The biaxial strain in the (010) plane at which Mg2ZnO3 (C2/m) has a band gap of 3.018 eV (tolerance 0.010 eV) is determined from a series of PBE calculations with GPAW. Calculations are available only at -3, -2, -1 and 0 %.

Run 1: 0 %, result 2.880 eV. The value from the first run, taken at the outermost setting, was too low. This left one side of the range open, and -2 % was tried next, with the result 3.021 eV. This is within the tolerance of the target, and the search ends.